The aim here is a minimum direct gap of 0.380 eV for In4AsP3 (Cm), to within 0.005 eV, by adjusting the biaxial strain in the (010) plane. Each trial is a calculation with PBE+D3(BJ) in PySCF. The crystal structures used here had been relaxed beforehand with a different method, PBEsol. The calculations can only be carried out at a fixed set of settings, namely -1, -0.5, 0, +0.5 and +1 %.

At 0 %, the starting point, the result is 0.341 eV. That is too low, and a single run does not show which way to move, so a second run is made at +0.5 %. It gives 0.269 eV. The last two points, joined by a straight line, suggest about -0.27 %. So the next run is at -0.5 %, the nearest setting, with a result of 0.381 eV. This is close enough to the target of 0.380 eV, so the search stops after three runs.

The table below lists every run described above, in the order in which it was carried out.

```
strain (%),minimum direct gap (eV)
0,0.341
0.5,0.269
-0.5,0.381
```